How the strain along [010] under uniaxial stress was adjusted to set the minimum direct gap of SiGeO4 (Cmmm)

The task was to find the strain along [010] under uniaxial stress that brought the minimum direct gap of SiGeO4 (Cmmm) to 2.715 eV, within 0.010 eV. Each run was an LDA calculation done in PySCF. As a first step, done beforehand, the crystal structures had been relaxed with PBEsol. We could only run calculations at 0, +1, +2 and +3 %, so we limited the search to these settings.

Our first run was at 0 %. It gave 2.889 eV. We had started at one end of the range, and the result there was already too high. Because no setting lay further out on that side, the search could only continue in the other direction. The next run used +2 % and returned 2.712 eV. That result fell within the tolerance of the target, and we ended the search after two runs. An interpolation between the runs put the exact value of 2.715 eV at about +1.97 %.